# Finding the biaxial strain in the (100) plane that gives CaC2 (I4/mmm) a target density

We look for the biaxial strain in the (100) plane that brings the density of CaC2 (I4/mmm) to 2.244 g/cm³, allowing a deviation of 0.004 g/cm³. Each run uses PET-OMAD-S in UPET. Runs are possible at 0, +0.8, +1.6 and +2.4 % and at no other setting.

Starting at 0 %, we obtain 2.302 g/cm³. The value so far is too high. Since stretching a crystal usually lowers its density, the next setting to try is +1.6 %, which gives 2.244 g/cm³. The search is therefore complete after two runs, with the result within the tolerance.